Searching among crystals of space group P31m that contain nitrogen for a particular lattice parameter a

Which of 13 crystals of space group P31m that contain nitrogen has a lattice parameter a of 7.135 Å, within 0.100 Å? I calculated the lattice parameter a with GFN1-xTB in tblite, one candidate at a time.

For every candidate, the mean atomic mass is already known:

```
candidate  mean atomic mass (u)
B6As2PN3                     24
B6AsN5                       17
B6PN5                        14
Al6As3P2N                    39
In6P5N                       71
YGa3In2N6                    51
B6As5N                       38
In6As3P2N                    82
B6AsP2N3                     20
Ga6As3P2N                    60
ScIn5N6                      59
AlB5N6                       14
B6SbP2N3                     24
```

For crystals of space group P31m that contain nitrogen, earlier results show a clear tendency: a higher mean atomic mass mostly comes with a larger lattice parameter a. I let this guide the choice.

First up is B6AsP2N3, with a lattice parameter a of 5.116 Å. The result is below the target, so I picked In6P5N, whose mean atomic mass is higher at 71 u. It gives 7.122 Å. This crystal fits the target of 7.135 Å, and I stopped there after two runs.